This page records a search among 8 crystals of two elements for a volume per atom of 27.4 Å³ (tolerance 0.7 Å³). Calculations were done one by one with OLYP in GPAW.

The candidates, with their known mean atomic mass:

| candidate | structure | mean atomic mass (u) |
|---|---|---|
| SnO2 | rutile | 50 |
| GaAs | wurtzite | 72 |
| SiC | P6_3mc | 20 |
| GaN | wurtzite | 42 |
| CdS | wurtzite | 72 |
| GaP | wurtzite | 50 |
| SiC | wurtzite | 20 |
| InAs | wurtzite | 95 |

In earlier results for crystals of two elements, the volume per atom is mostly larger when the mean atomic mass is higher. This trend guides the choice.

First candidate: SiC (P6_3mc), with 10.5 Å³.

To bring the value up I chose CdS, with a higher mean atomic mass (72 u). It gives 27.0 Å³.

That matches the target of 27.4 Å³ within the tolerance, so this crystal is the one, found after two runs.